The task is to find, among 10 crystals of space group P4/mmm, a crystal with a volume per atom of 10.0 Å³, within 0.8 Å³. The volume per atom is computed for one candidate after another, using revPBE in the unnamed plane-wave code. For all candidates, the mean atomic mass is known in advance. The values are as follows.

```
candidate  mean atomic mass (u)
K4Cd2CS2                     51
TaCrC2                       64
KLaHf2S6                     73
NbCrC2                       42
WMoS6                        59
KLaHf2O6                     63
WMoO6                        47
BaZr2PbO6                    62
Sn2SeS                       87
WMoSe6                       94
```

Earlier results give us a guide for crystals of space group P4/mmm. The mean atomic mass and the volume per atom mostly rise together in them. So a higher mean atomic mass points to a larger volume per atom. We start with Sn2SeS. The calculation gives 27.1 Å³. The last result lies above the target. We pick K4Cd2CS2, since its mean atomic mass of 51 u is lower. Its result is 29.7 Å³. The result for K4Cd2CS2 moved away from the target. This goes against the rule of thumb. Clearly the mean atomic mass is not all that counts. We continue the search. We are above the target. We therefore move to a lower mean atomic mass. The candidate NbCrC2 has 42 u and gives 10.4 Å³. The result agrees with the target 10.0 Å³ within the tolerance. The search ends with this crystal after three runs.